Finding the strain along [0001] under uniaxial stress that sets the volume per atom of Ga4TeSe3 (P3m1)

The target is a volume per atom of 26.089 Å³ for Ga4TeSe3 (P3m1), with a tolerance of 0.010 Å³. The strain along [0001] under uniaxial stress is varied, and each setting is calculated with SevenNet-0+D3(BJ) in SevenNet. Only the values -0.5, 0, +0.5 and +1 % can be sampled in the calculations.

At 0 %, the first run gives 25.898 Å³. The value so far is too low. We know that stretching a crystal usually gives it more volume. The next run therefore used +1 %. It gave 26.088 Å³. The result is within the tolerance, so the search stops. In total we made two runs.